This search looks for a volume per atom of 22.23 Å³, within 0.80 Å³, among 14 crystals of space group I-4m2. Each candidate is calculated in turn, using SevenNet-0 in SevenNet. The mean atomic mass is already known for each candidate:

| candidate | mean atomic mass (u) |
|---|---|
| Ga2InP3 | 58 |
| Ga3Sb2P | 81 |
| Al3Sb2P | 59 |
| CaMnFeP2 | 43 |
| TiGe | 60 |
| PbBi2Te4 | 162 |
| Zn5TeSe4 | 77 |
| MnNiSb | 78 |
| LaMnCoSi2 | 62 |
| TaSi4Ge5 | 66 |
| In3Sb2P | 103 |
| Zn4CuO5 | 41 |
| La3Si2N3O4 | 48 |
| ZrTiSi2O8 | 27 |

In earlier results for crystals of space group I-4m2, the mean atomic mass and the volume per atom mostly rise together. A higher mean atomic mass points to a larger volume per atom. This guides the search. Candidate 1 is Al3Sb2P, with a result of 26.47 Å³. Too high. We pick a candidate with a lower mean atomic mass, Zn4CuO5 (41 u). The result is 12.28 Å³. The last two results give a linear estimate: a mean atomic mass of about 54 u. Of the candidates left, Ga2InP3 is closest, at 58 u. It gives 22.51 Å³. This crystal meets the target of 22.23 Å³. The search ends here.